The maximum atomic spin moment of VPtTe4 (P2/m) is to be brought to 1.569 μB, within 0.005 μB, by choosing the biaxial strain in the (100) plane. Each run is a PBE+D3(BJ) calculation in VASP 6.6.1. Calculations can only be run at the following settings: -3, -1.5, 0, +1.5 and +3 %.

We start at 0 % and obtain 1.613 μB. Since the result exceeds the target and one run gives no direction, we next try -1.5 % and obtain 1.593 μB. Linearly, the target would lie at about -3.3 %. The closest setting available is -3 %. It gives 1.572 μB. This falls within the tolerance, which ends the search.